Candidates are drawn from 13 elemental crystals, and for each in turn the maximum zone-centre phonon frequency without LO shift is calculated with CHGNet 0.3.0 in the chgnet package. The aim is a value of 394 cm⁻¹, within 40 cm⁻¹.

The table below lists the mean nearest-neighbour distance for each candidate, taken from earlier calculations.

\begin{tabular}{lrr}
\hline
candidate & structure & mean nearest-neighbour distance (Å) \\
\hline
Pd & hcp & 2.7857 \\
Ge & diamond & 2.4935 \\
C & diamond & 1.5470 \\
Ni & hcp & 2.4751 \\
B & R-3m & 1.7319 \\
Cu & Fd-3m & 2.4998 \\
Sr & P6\_3/mmc & 4.2645 \\
Tc & hcp & 2.7177 \\
Co & hcp & 2.4811 \\
Ge & C2/m & 2.4909 \\
Sr & hcp & 4.2646 \\
Si & Cmcm & 2.3496 \\
Y & hcp & 3.5951 \\
\hline
\end{tabular}

Among elemental crystals, a larger mean nearest-neighbour distance has mostly gone with a lower maximum zone-centre phonon frequency without LO shift in earlier results, and the choice is guided by this.

1. For Pd, the first candidate, the maximum zone-centre phonon frequency without LO shift comes out at 173 cm⁻¹.
2. The value lies below the target, so Si, whose mean nearest-neighbour distance of 2.3496 Å is smaller, is calculated next, giving 375 cm⁻¹.

That result is within the tolerance, and this crystal is therefore the one sought.